## Finding the share of In replaced by Al that gives GaInP2 (Cm) a chosen lattice parameter b

At what share of In replaced by Al does the lattice parameter b of GaInP2 (Cm) reach 3.94 Å, within 0.01 Å? Calculations with PBEsol in Quantum ESPRESSO answer this. The choice of setting is limited to 0, 33.3, 66.7 and 100 %.

Start at 66.7 %. This gives 3.90 Å.

That is too low. One run does not show which way to go, so we try 0 %. This gives 3.99 Å.

The linear estimate from the last two runs is about 37 %. We take 33.3 %, the nearest available, and obtain 3.95 Å.

So 33.3 % is the answer. It gives 3.95 Å, within tolerance.